**Screening crystals that contain gallium by Debye temperature**

Which of 10 crystals that contain gallium has a Debye temperature of 426 K, within 5 K? The Debye temperature is calculated with GFN1-xTB in tblite, one candidate at a time.

The mean atomic mass of each candidate is already known and is listed below.

| candidate | structure | mean atomic mass (u) |
|---|---|---|
| Al8GaInP10 | Cm | 36 |
| Ga4SbAs3 | Pmm2 | 78 |
| AlGa4InAs5P | Cm | 69 |
| AlGa6As5P2 | Cm | 63 |
| Al2GaIn2P5 | R3m | 51 |
| Al2Ga2InP5 | Imm2 | 46 |
| AlGa4InAs6 | P3m1 | 73 |
| Ga5As2P3 | R3m | 59 |
| Al2Ga2InAs2P3 | Cm | 55 |
| Al4Ga3As3P4 | R3m | 48 |

The choice is guided by a trend seen earlier for crystals that contain gallium: those with a higher mean atomic mass tend to have a lower Debye temperature. The first candidate is AlGa4InAs5P, with a Debye temperature of 279 K. Since the value falls short, we turn to Al8GaInP10, with a lower mean atomic mass of 36 u. The result is 428 K. This crystal fits the target, and the search ends here.